The search varies the pressure until the density of SnO2 (rutile) matches 6.962 g/cm³ within 0.020 g/cm³, using PBEsol in VASP. Only the settings 0, 4, 8 and 12 GPa are available for this search.

The first run, at 0 GPa, gives 6.830 g/cm³.

The current value is too low. It is known that pressure raises the density. This points the search to 8 GPa, and the run there gives 7.100 g/cm³.

The last two runs, joined by a straight line, point to about 3.9 GPa. The search takes 4 GPa, the nearest available, and obtains 6.970 g/cm³.

With this result inside the tolerance, the search concludes after three runs.

The table below lists every run described above, in the order of execution.

| pressure (GPa) | density (g/cm³) |
|---|---|
| 0 | 6.830 |
| 8 | 7.100 |
| 4 | 6.970 |